Using r2SCAN+rVV10 in the unnamed code, we go through 9 crystals with the zinc-blende structure one by one, looking for a band gap of 0.8 eV within 0.2 eV.

The table below lists the mean nearest-neighbour distance for each candidate, taken from earlier calculations.

```
candidate  mean nearest-neighbour distance (Å)
BiI                                       3.22
InGe                                      2.65
BSb                                       2.27
AlN                                       1.89
ZrC                                       2.20
GaP                                       2.35
TaC                                       2.08
BN                                        1.56
BAs                                       2.07
```

In earlier results for crystals with the zinc-blende structure, the ones whose mean nearest-neighbour distance is larger mostly have a band gap that is smaller, so the mean nearest-neighbour distance is a useful guide here. The search begins with BAs. Its band gap is 1.3 eV. Being too high, this points towards a larger mean nearest-neighbour distance. The candidate ZrC, with a mean nearest-neighbour distance of 2.20 Å, gives 0.7 eV. We have our answer: ZrC, with 0.7 eV. That took two runs.